Here the thickness of a film with (11-20) faces is varied until the mean nearest-neighbour distance of TiAlN2 (P3m1) lies within 0.0004 Å of 1.8665 Å. Every run uses PET-OMat-S and the program UPET 0.3.1. We are restricted to the settings 4.7, 6.3, 7.9 and 9.5 Å, since runs are possible at these and at no others.

At 9.5 Å the calculation gives 1.8862 Å. The opening run, at an extreme setting, gave too high a value. That leaves settings on a single side. Next is 7.9 Å, with a result of 1.8805 Å. The direction was correct but the distance too small, so 6.3 Å comes next, giving 1.8666 Å. We are within the tolerance, so the search is complete.